### Finding the share of Sb replaced by Bi that gives ScSb (rock salt) the density I want

Which share of Sb replaced by Bi brings the density of ScSb (rock salt) to 8.0 g/cm³, within 0.1 g/cm³, can be answered with PBEsol calculations in Quantum ESPRESSO, and that is what was done here. Keep in mind that the available settings are limited to 0, 25, 50, 75 and 100 %.

A first calculation at 25 % comes out at 6.3 g/cm³. This falls short of the target, but one point alone does not tell the direction, so the next run is at 0 %. It gives 5.7 g/cm³. Drawing a straight line through the two most recent points puts the target near 96 %, so the next run is at 100 %, the closest setting available, and it yields 8.0 g/cm³. This is close enough to the target of 8.0 g/cm³, and the search ends after three runs.

Here is the full list of runs, in the same order as I went through them above.

\begin{tabular}{lr}
\hline
share replaced (\%) & density (g/cm³) \\
\hline
25 & 6.3 \\
0 & 5.7 \\
100 & 8.0 \\
\hline
\end{tabular}